The question considered here is which of 11 crystals of space group Cm reaches a formation energy of -0.782 eV/atom to within 0.090 eV/atom. Calculations in VASP with r2SCAN address it, candidate by candidate.

The following table lists the known mean atomic mass of each candidate.

| candidate | mean atomic mass (u) |
|---|---|
| Ge8Te5Se3 | 91.00 |
| PdWSi | 106.12 |
| Cd5HgSeS5 | 83.49 |
| Ta3Si4Ge2C5 | 61.46 |
| Zn2CdHg3Te6 | 134.21 |
| SrCa5Li3Pt3 | 74.51 |
| Zn3HgTe4 | 113.39 |
| Mg5PbTe2Se4 | 74.98 |
| MgZnO2 | 30.42 |
| Hg5Se2S3 | 125.71 |
| ScAl2InO6 | 30.97 |

For crystals of space group Cm, previous results suggest that the mean atomic mass and the formation energy tend to rise together: those with a higher mean atomic mass mostly have a higher formation energy. This serves as a guide in the present search.

1. The first candidate is Mg5PbTe2Se4, with a formation energy of -1.134 eV/atom.
2. Since the result falls short of the target, the next candidate is chosen with a higher mean atomic mass. This is Ge8Te5Se3, with a mean atomic mass of 91.00 u, and its calculation yields -0.079 eV/atom.
3. The straight line defined by the last two results reaches the target at a mean atomic mass of approximately 80.33 u. The next calculation is therefore made for Cd5HgSeS5, whose mean atomic mass of 83.49 u is closest, and gives -0.689 eV/atom.

After three runs, the search ends without a match. The results so far, read together with the rule that guided the search, place the wanted crystal at a mean atomic mass between 74.98 u and 83.49 u. However, none of the remaining candidates falls within this interval. The closest result was that of Cd5HgSeS5, at -0.689 eV/atom, against a target of -0.782 eV/atom.